Calculations with PBEsol in Quantum ESPRESSO 7.5 were made for one candidate after another, to find among 10 crystals of two elements one with a refractive index of 2.000 within 0.030. The following table gives the band gap of the candidates, as found in earlier calculations.

| candidate | structure | band gap (eV) |
|---|---|---|
| P3N5 | Imm2 | 2.5 |
| ZnF2 | rutile | 3.4 |
| RbN3 | P4/mmm | 3.7 |
| BN | zinc blende | 4.3 |
| CsCl | zinc blende | 4.5 |
| GaN | zinc blende | 1.7 |
| La2O3 | P6/mmm | 1.4 |
| SrO2 | I4/mmm | 2.8 |
| CsAu | CsCl type | 0.8 |
| SrCl2 | fluorite | 5.3 |

Among crystals of two elements, a larger band gap had mostly gone with a lower refractive index in earlier results, and the candidates were chosen accordingly.

First, ZnF2 was calculated, giving 1.607. The value lay below the target. GaN, with a smaller band gap of 1.7 eV, was calculated next and gave 2.451. From the last two results, a straight line gave a band gap of roughly 2.6 eV for the target. P3N5, with 2.5 eV, was nearest among those left and gave 2.308. A result that high called for a larger band gap. The next candidate, SrO2, with a band gap of 2.8 eV, gave 1.833. After four runs, the search was closed with no crystal found. The guiding rule and the earlier results placed the band gap of the wanted crystal between 2.5 eV and 2.8 eV. No candidate left to try lay in this interval. The nearest value obtained was 1.833, for SrO2.